For Sc4AlInN6 (C2/m), the strain along [001] under uniaxial stress yielding a density of 5.00 g/cm³ to within 0.01 g/cm³ is sought. r2SCAN calculations with the unnamed plane-wave code are used for this purpose. Runs could be performed at -2, -1, 0, +1 and +2 % only.

An initial run at 0 % yields 5.06 g/cm³. Because stretching a crystal usually lowers its density and the current value was too high, +1 % was chosen for the next run, giving 5.03 g/cm³. The target is estimated at roughly +2.0 % by a straight line through the last two points. The calculation is performed at the nearest available setting, +2 %, giving 5.00 g/cm³. The result falls within the tolerance, and the search was terminated at this point.

Every run is reported in the table below in the order in which it was made.

```
strain (%)  density (g/cm³)
0                      5.06
1                      5.03
2                      5.00
```